This search looked for the biaxial strain in its plane that brought the ionisation energy of MnPS3 (single layer) to 5.390 eV, with a tolerance of 0.009 eV, using PBE in GPAW. The workflow allowed runs at -0.75, 0, +0.75 and +1.5 % and at no other settings.

The search began at 0 %, which gave 5.277 eV. Being too low, the first result alone did not indicate which way to move. A second run at +0.75 % gave 5.336 eV.

The last two runs, joined by a straight line, pointed to about +1.44 %. At +1.5 %, the closest available setting, the result was 5.396 eV. The tolerance was met at this point, and the search ended.